The aim of this part of the work was to locate the biaxial strain in the (001) plane for which the volume per atom of AlAs (zinc blende) equals 23.400 Å³ within a tolerance of 0.080 Å³. The calculations were carried out with PBE in Quantum ESPRESSO. Since runs are possible only at -4.5, -3, -1.5 and 0 %, the answer is restricted to these values.

We began at 0 %, where the calculation yields 23.563 Å³.

It is known that stretching a crystal usually gives it more volume. As the current result was too high, this pointed to −3 % as the next setting, and the run there gave 22.779 Å³.

The target therefore lies between the results at −3 % and 0 %, so the next calculation was made at −1.5 %, between the two. It gives 23.179 Å³.

Between the neighbouring settings −1.5 % and 0 % the result passes the target of 23.400 Å³, yet neither setting gives a value within the tolerance, so the search concluded without a match. The nearer result belongs to 0 % (23.563 Å³), and interpolating linearly suggests the target would be met at about −0.6 %.